This section determines the number of layers at which the band gap of PbI2 (P6_3mc) equals 2.841 eV to within 0.010 eV, using r2SCAN+D3(BJ) calculations in GPAW 26.7.0. Within the present scheme, calculations are possible exclusively at 1, 2, 3 and 4 layers.

The initial run is made at 4 layers and yields 2.697 eV.

The search began at an extreme of the available settings. The value obtained there was too low, which leaves only settings on one side. Of these, 2 layers is taken next and gives 2.847 eV. Since this is within the tolerance, the search terminates here, having required two runs.